Control of the mean nearest-neighbour distance of Si11Sn (C222) by the pressure

Calculations with r2SCAN in VASP are used to find the pressure that brings the mean nearest-neighbour distance of Si11Sn (C222) to 2.4279 Å, within 0.0030 Å. Calculations are available only at the following settings: 0, 3, 6 and 12 GPa.

The run at 0 GPa comes first and gives 2.4937 Å.

The result is too high, and because pressure usually brings the atoms closer together, the next setting is 6 GPa. It yields 2.4595 Å.

The last two runs, joined by a straight line, meet the target at about 11.5 GPa. The run at 12 GPa, the nearest available, gives 2.4289 Å.

The result meets the target of 2.4279 Å within the tolerance, so no further run is needed. The search took three runs.

All runs, in the order performed, are collected in the table below.

```
pressure (GPa)  mean nearest-neighbour distance (Å)
0                                            2.4937
6                                            2.4595
12                                           2.4289
```